Out of 12 crystals with the Heusler structure, we want one whose volume per atom comes to 31.40 Å³, with a tolerance of 0.50 Å³. The volume per atom is computed with r2SCAN+D3(BJ) in GPAW, one candidate after another. The following table gives the known mean atomic mass for each candidate.

| candidate | mean atomic mass (u) |
|---|---|
| Mg2AuAs | 80 |
| Li2TlSb | 85 |
| Ba2AuAs | 137 |
| Sr2AuAs | 112 |
| Li2CuAs | 38 |
| Zn2AgAu | 109 |
| KLi2Sb | 44 |
| Cd2AgAu | 132 |
| Li2AuAs | 71 |
| NaLi2As | 28 |
| LiMg2Ag | 41 |
| NaLi2Sb | 40 |

Earlier results for crystals with the Heusler structure show that those with a higher mean atomic mass mostly have a larger volume per atom. We use this to guide the choice.

Our first candidate, KLi2Sb, gives a volume per atom of 22.46 Å³. That is too low, so we move to a crystal with a higher mean atomic mass: Zn2AgAu, at 109 u. It gives 15.29 Å³. The result for Zn2AgAu breaks the rule of thumb, a reminder that the mean atomic mass is not the only factor. The search continues. We are below the target. The next crystal, Cd2AgAu, has a higher mean atomic mass (132 u) and gives 18.32 Å³. To bring the result up, we choose Ba2AuAs, whose mean atomic mass of 137 u is higher. Its result is 31.47 Å³. That matches the target within the tolerance, and the search ends with this crystal.